### Which of the crystals of three elements has the wanted cohesive energy

We search 11 crystals of three elements for a cohesive energy of 4.8 eV/atom, with a tolerance of 0.1 eV/atom. Candidates are calculated one by one using PBE+D3(BJ) in the unnamed plane-wave code.

Below, the candidates are listed with their known mean atomic mass.

| candidate | mean atomic mass (u) |
|---|---|
| GeSb2Te4 (R3m) | 118.08 |
| GeSb2Te4 (R-3m) | 118.08 |
| MgO2H2 (P-3m1) | 11.66 |
| CsCaF3 (cubic perovskite) | 46.00 |
| ZnSnN2 (Pna2_1) | 53.03 |
| HfSiO4 (I4_1/amd) | 45.10 |
| Ge2Sb2Te5 (Cm) | 114.09 |
| LiInTe2 (chalcopyrite) | 94.24 |
| ZrGeTe (P4/nmm) | 97.15 |
| SnSeS (P3m1) | 76.58 |
| CsGeBr3 (Pm-3m) | 89.05 |

Among crystals of three elements, a higher mean atomic mass has mostly gone with a lower cohesive energy in earlier results. The search uses this to choose candidates.

The first candidate is SnSeS. Its cohesive energy comes out as 3.6 eV/atom. We need a higher value and therefore a lower mean atomic mass. The next candidate, HfSiO4 (45.10 u), yields 7.2 eV/atom. This is too high, so the next candidate has a higher mean atomic mass: ZnSnN2, with 53.03 u. It gives 3.9 eV/atom. The last two results, joined by a straight line, point to a mean atomic mass near 50.87 u. Running CsCaF3, whose mean atomic mass of 46.00 u is the nearest among those left, gives 4.8 eV/atom. With this result the target of 4.8 eV/atom is met, and the search among the crystals is complete.